Which strain along [0001] under uniaxial stress gives FeNi5 (P-3m1) the wanted density

This search finds the strain along [0001] under uniaxial stress that gives FeNi5 (P-3m1) a density of 8.844 g/cm³, within 0.010 g/cm³. Each run is an EAM calculation in LAMMPS. The accessible settings are limited to -2.4, -1.2, 0, +1.2 and +2.4 %.

At 0 %, the first run yields 8.788 g/cm³.

It is known that stretching a crystal usually lowers its density. The value so far is too low, so the search continues with −2.4 %, which yields 8.905 g/cm³.

A straight line through the two latest results meets the target near −1.1 %, so the next run uses −1.2 % and gives 8.848 g/cm³.

This is within the tolerance, so the search ends.